**Search among crystals that contain vanadium for a target formation energy**

A formation energy of −2.720 eV/atom, within 0.040 eV/atom, is the target of this search among 12 crystals that contain vanadium. For each candidate, the formation energy is obtained from a separate rVV10 calculation in the unnamed code. Earlier calculations provide the mean nearest-neighbour distance for each candidate. These values are collected below.

| candidate | structure | mean nearest-neighbour distance (Å) |
|---|---|---|
| V3GeSnC3 | P3m1 | 2.08 |
| V2Pd3S8 | P-3m1 | 2.21 |
| TiV3O8 | P2/m | 1.93 |
| V2Se | P4/nmm | 2.58 |
| VTe2 | P6_3/mmc | 2.74 |
| VMoS4 | C2/m | 2.39 |
| VMo3Te5S3 | Pm | 2.58 |
| VSnSe4 | P2/m | 2.58 |
| VGe2SbSe5 | P3m1 | 2.73 |
| HfVS4 | C2/m | 2.45 |
| VW3Te4Se4 | P3m1 | 2.63 |
| V2Sn2TeSeS6 | P3m1 | 2.54 |

Among crystals that contain vanadium, earlier results show that the formation energy is mostly higher where the mean nearest-neighbour distance is larger. The candidates are chosen with this in mind.

The search starts with VGe2SbSe5, which gives −0.309 eV/atom. This result is above the target, so a crystal with a smaller mean nearest-neighbour distance is taken next: TiV3O8, whose mean nearest-neighbour distance is 1.93 Å. It gives −2.712 eV/atom. This crystal is therefore accepted as the one looked for, and the search is concluded.